For Sr5TeSe4 (I4/m), we look for the thickness of a film with (100) faces that gives a band gap of 2.650 eV (within 0.020 eV). Calculations with PBEsol+D3(BJ) in SIESTA 5.4.2 will tell us. The structures used here were not relaxed with the same method. They had been relaxed with HSE06 first. Keep in mind that we cannot pick any setting we like. Runs exist for 5, 9.9, 14.9 and 19.9 Å and nothing else.

The first run is at 19.9 Å. It gives 2.220 eV. We started at the extreme setting. The value was too low. So we can only move in one direction, and 14.9 Å comes next. It gives 2.248 eV. The last step went the right way, but not far enough. So we go further, to 9.9 Å. It gives 2.374 eV. That step helped, but not enough. We take the next one in the same direction, to 5 Å. It returns 2.662 eV. The result lies within the tolerance. The search is over after four runs.

All runs are collected in the following table. They appear in the order in which they were done.

```
thickness (Å)  band gap (eV)
19.9                   2.220
14.9                   2.248
9.9                    2.374
5                      2.662
```